Using Quantum ESPRESSO 7.5 at the PBEsol level, we search for the strain along [100] under uniaxial stress that brings the maximum zone-centre phonon frequency without LO shift of Al2GaN3 (I4/mmm) to 711 cm⁻¹ within 1 cm⁻¹. Runs are available at 0, +1, +2 and +3 % and at no intermediate values.

At 0 %, the initial calculation yields 708 cm⁻¹.

Starting from the outermost setting produced a result that was too low. This leaves one side of the range, and +1 % is tried next, giving 712 cm⁻¹.

This value is within the tolerance, and the search stops here after two runs.

Between the runs, interpolation puts exactly 711 cm⁻¹ at approximately +0.75 %.